## The strain along [0001] under uniaxial stress that gives BiSbTe2Se (R3m) a chosen volume per atom

At what strain along [0001] under uniaxial stress does BiSbTe2Se (R3m) have a volume per atom of 30.23 Å³, within 0.03 Å³? PBE+D3(BJ) runs in Quantum ESPRESSO are used to find out. Runs are possible only at -2.4, -1.2, 0, +1.2 and +2.4 %.

A first calculation at 0 % returns 30.55 Å³.

Because stretching a crystal usually gives it more volume, a value that is too high calls for a move toward -2.4 %. There the result is 30.24 Å³. Here the search ends, since the result is within the tolerance.